Setting the c-axis product of resistivity and mean free path of HfB2 (P6/mmm) by varying the strain along [0001] under uniaxial stress

The aim here is to find the strain along [0001] under uniaxial stress at which the c-axis product of resistivity and mean free path of HfB2 (P6/mmm) comes to 25.5 ×10⁻¹⁶ Ω m², within 0.1 ×10⁻¹⁶ Ω m². Each step is a PBEsol calculation run in the unnamed code. Calculations are available only at -2.4, -1.6, -0.8 and 0 %, so the answer has to be one of these settings.

The search opens with a run at 0 %, which gives 24.5 ×10⁻¹⁶ Ω m².

Too low at the outermost setting: the remaining candidates all lie on one side. Moving to -1.6 %, we obtain 25.2 ×10⁻¹⁶ Ω m².

From a straight line through the two latest points, the target should lie at roughly -2.29 %. A run at -2.4 %, the nearest setting to this, yields 25.5 ×10⁻¹⁶ Ω m².

That is close enough to 25.5 ×10⁻¹⁶ Ω m², and the search stops after three runs.